Calculations with PBE in GPAW are used to identify which of 13 films with (001) faces has a surface energy of 1.8 J/m², within 0.1 J/m². The candidates are treated one at a time.

For each candidate, the mean nearest-neighbour distance has been obtained in earlier calculations. These values are as follows.

| candidate | crystal structure | film | mean nearest-neighbour distance (Å) |
|---|---|---|---|
| TlBr(001) | rock salt | 6.8 Å | 3.1163 |
| Co2SiGe(001) | P2_1 | 4.6 Å | 2.2944 |
| Ta3Si4Ge2(001) | C222 | 20.0 Å | 2.5777 |
| KNaTe(001) | Pnma | 18.8 Å | 3.2266 |
| NiPd2RuGe2(001) | P-4m2 | 19.5 Å | 2.4822 |
| Ag(001) | fcc | 6.2 Å | 2.9032 |
| SiO2(001) | P4_12_12 | 10.6 Å | 1.6108 |
| NiCu2Sn(001) | Cmcm | 4.3 Å | 2.5341 |
| Fe(001) | bcc | 8.5 Å | 2.4659 |
| BaSi(001) | Cmcm | 12.5 Å | 2.9028 |
| TiO2(001) | Pnma | 13.6 Å | 1.8553 |
| Ga2Co(001) | P4/mmm | 11.4 Å | 2.5078 |
| AlNi(001) | Pmmn | 10.2 Å | 2.4468 |

For films with (001) faces, earlier results indicate that the surface energy is mostly lower where the mean nearest-neighbour distance is larger. The choice of the next candidate follows this. Starting with TlBr(001), the calculation gives a surface energy of 0.0 J/m². As the value falls short of the target, the next candidate is chosen with a smaller mean nearest-neighbour distance. This is TiO2(001) (1.8553 Å), which yields 0.7 J/m². The result lies below the target. Moving to a smaller mean nearest-neighbour distance, the next candidate is SiO2(001), at 1.6108 Å, and it gives 1.9 J/m². This crystal is therefore the one sought, and the search ends.